## Al5GaAs3P3 (Cm): adjusting biaxial strain in the (001) plane to reach a required mean nearest-neighbour distance

The task is to find the biaxial strain in the (001) plane at which Al5GaAs3P3 (Cm) has a mean nearest-neighbour distance of 2.383 Å, to within 0.001 Å. Calculations with GFN1-xTB, run in tblite, are used for this. Runs can be carried out at -1, 0, +1 and +2 %, and at no other setting.

Starting at +1 %, the calculation gives 2.399 Å. The current value is too high, and stretching a crystal usually moves its atoms apart. Accordingly, 0 % is chosen next. It gives 2.391 Å.

A straight line through the last two runs reaches the target at about -1.0 %. The nearest available setting is -1 %, which gives 2.383 Å. This meets the target of 2.383 Å within the tolerance. The search is complete.